Calculations with rigid-ion Morse, run in LAMMPS 22 Jul 2025, are used to find the pressure that gives SrO (rock salt) a density of 5.490 g/cm³ within 0.020 g/cm³. Calculations are possible at 0, 2, 4, 6 and 8 GPa and at no other settings.

At 0 GPa, the first calculation yields 5.053 g/cm³.

It is known that pressure raises the density. With the current value too low, this points to 4 GPa as the next setting, which gives 5.294 g/cm³.

From a straight line through the last two points, about 7.3 GPa is expected to meet the target. The nearest setting is 8 GPa, and it gives 5.500 g/cm³.

This agrees with the target of 5.490 g/cm³ within the tolerance. The search stops.